This section determines the biaxial strain in the (001) plane for which MgZnTe2 (P-4m2) has a mean nearest-neighbour distance of 2.673 Å, with a tolerance of 0.002 Å. The calculations were done with VASP at the PBEsol level. Only the settings -4.5, -3, -1.5 and 0 % can be run.

Run 1 at 0 % gives 2.680 Å. Stretching a crystal usually moves its atoms apart, and the value so far is too high. The next run accordingly uses -3 % and yields 2.657 Å.

A straight line through the last two runs reaches the target at about -0.9 %. The nearest available setting is -1.5 %, which gives 2.669 Å. No setting satisfies the tolerance. The neighbouring settings -1.5 % and 0 % bracket the target of 2.673 Å, and of these -1.5 % comes closest, with 2.669 Å. Interpolating linearly between them places 2.673 Å at about -1.0 %.